On the biaxial strain in the (0001) plane required for a given volume per atom of CuAu2Sn3 (P6_3/mcm)

The question is at which biaxial strain in the (0001) plane the volume per atom of CuAu2Sn3 (P6_3/mcm) reaches 22.0 Å³, within 0.1 Å³. I approached it with PBEsol calculations in VASP. No settings other than 0, +1, +2 and +3 % can be used for the runs.

At 0 %, the calculation gives 21.1 Å³. Because stretching a crystal usually gives it more volume, and the current value is too low, the appropriate next step is +1 %. The run there gives 21.4 Å³. Drawing a straight line through the two most recent points puts the target near +3.0 %, so the next run is at +3 %, the closest setting available, and it yields 22.0 Å³. With the result inside the tolerance, the search stops at this point.